Screening point defects in crystals that contain aluminium for a specified defect formation energy

Candidates: 11 point defects in crystals that contain aluminium. Target: a defect formation energy of 1.73 eV, within 0.10 eV. Method MACE-MPA-0+D3(BJ), code MACE, one candidate per run. The outward shift of the neighbours of each candidate is known from previous calculations:

| candidate | crystal structure | defect | mean outward shift of neighbours (Å) |
|---|---|---|---|
| Al6Se5S | Cm | Al vacancy (site 6 of 6), cell of 35 atoms | -0.66 |
| Cs2NaAlCl6 | Fm-3m | Cl vacancy, cell of 29 atoms | 0.19 |
| Al4BAs5 | R3m | As-on-Al antisite (site 2 of 4), cell of 40 atoms | 0.06 |
| Al2GaAs2P | P3m1 | Al-on-As antisite (next to 3 Al and 1 Ga), +1.5% biaxial strain in the (0001) plane, cell of 24 atoms | 0.08 |
| Al4Se3S | P3m1 | Al vacancy (site 1 of 4), cell of 31 atoms | -0.67 |
| Li4TaAlO6 | Amm2 | Li vacancy (5-fold site), cell of 35 atoms | 0.11 |
| ScAl2GaN4 | Pm | N vacancy (next to 1 Al, 1 Ga and 2 Sc), +3% biaxial strain in the (010) plane, cell of 31 atoms | -0.10 |
| AlInO3 | R32 | Al-on-In antisite, cell of 40 atoms | -0.18 |
| AlInSbP | R3m | Al vacancy, cell of 27 atoms | -0.33 |
| Al5GaAs2P4 | P3m1 | Al-on-As antisite (next to 4 Al), cell of 36 atoms | 0.08 |
| Al2In2SbAs3 | R3m | Al-on-Sb antisite, cell of 32 atoms | -0.15 |

The choice follows a trend seen in earlier results for point defects in crystals that contain aluminium: where the outward shift of the neighbours is larger, the defect formation energy is mostly higher.

For the N vacancy in ScAl2GaN4, the first candidate, the defect formation energy comes out as 3.85 eV. Too high. The next choice is the Al vacancy in AlInSbP, whose outward shift of the neighbours is smaller at -0.33 Å. It yields 1.71 eV. This is the crystal sought, and the search ends.